My question here is simple: what share of Al replaced by In brings the volume per atom of YAl3N4 (Cmmm) to 11.7 Å³, give or take 0.2 Å³? To find out, I ran PW91 calculations in SIESTA 5.4.2. Only the following settings could be computed: 0, 33.3, 66.7 and 100 %.

I started at 66.7 % and got 12.5 Å³. The result is too high, and I do not yet know which way to turn. At 0 %, I get 10.2 Å³. Fitting a straight line to the last two runs points to about 43 %. The nearest setting, 33.3 %, gives 11.7 Å³. This is within the tolerance, so the search is over.